The question here is at which pressure the volume per atom of Hf (hcp) reaches 21.611 Å³, within 0.040 Å³. I answered it with r2SCAN calculations in the unnamed plane-wave code. I could run the calculations only at the following settings: 0, 1, 2 and 4 GPa.

At 1 GPa, the first calculation yielded 22.149 Å³. The last result was too high, and because pressure lowers the volume per atom, the following run used 2 GPa. It returned 21.958 Å³. A linear estimate from the last two results puts the target near 3.8 GPa. I used the closest available setting, 4 GPa, which gave 21.598 Å³. Since this value lies within the tolerance, no further runs were needed, and the search took three runs in total.

All of the calculations discussed above are summarised in the following table in order of execution.

| pressure (GPa) | volume per atom (Å³) |
|---|---|
| 1 | 22.149 |
| 2 | 21.958 |
| 4 | 21.598 |